### Reaching a chosen transverse strain in Sn3Te2Se (P-3m1) by adjusting strain along [0001] under uniaxial stress

Calculations with PET-OMAD-S in UPET 0.3.1 are used to determine the strain along [0001] under uniaxial stress at which the transverse strain of Sn3Te2Se (P-3m1) comes to −0.247 %, within a tolerance of 0.040 %. Runs can be made at -1, -0.5, +0.5 and +1 %, but not at values in between or beyond these.

A first calculation at +1 % returns −0.361 %.

The result up to this point is too low. It is known that a crystal that is stretched in one direction usually shrinks across it, so the setting has to be shifted accordingly, and with −0.5 % the calculation gives 0.250 %.

From the last two points, a straight line hits the target at about +0.72 %. Running at +0.5 %, as close as the settings allow, yields −0.161 %.

The search ends without a suitable setting. The results for the neighbouring settings +0.5 % and +1 % lie on either side of the target of −0.247 %, but neither falls within the tolerance. The closer of the two is +0.5 %, with −0.161 %, and a straight line between the two results would reach the target at about +0.71 %.